### Finding the share of Hf replaced by Sc that gives HfN (rock salt) a chosen maximum zone-centre vibration frequency

Wanted is the share of Hf replaced by Sc at which the maximum zone-centre vibration frequency of HfN (rock salt) comes to 500.1 cm⁻¹, give or take 2.0 cm⁻¹. The answer comes from calculations with PBE in VASP 6.6.1. The available settings are limited to 0, 25, 50, 75 and 100 %.

The search starts at 100 %. The result is 526.5 cm⁻¹. The first run used an end setting. Its result is too high. So the remaining candidates all lie on one side. The run at 50 % comes next. It yields 506.4 cm⁻¹.

A linear estimate from the last two runs puts the target at about 34 %. The closest setting on offer is 25 %. It gives 498.9 cm⁻¹. This is within the tolerance of the target. The search ends with three runs in total.